At what biaxial strain in the (0001) plane does the volume per atom of La2SO2 (P-3m1) reach 20.476 Å³, within 0.050 Å³? Calculations with r2SCAN in VASP answer this question. Only the settings 0, +1.5, +3 and +4.5 % can be computed.

The first run, at 0 %, gives 19.801 Å³. The current value is too low. Since stretching a crystal usually gives it more volume, the setting should move accordingly. The next run uses +3 %. Its value is 20.472 Å³. With 20.472 Å³, the run at +3 % satisfies the target of 20.476 Å³.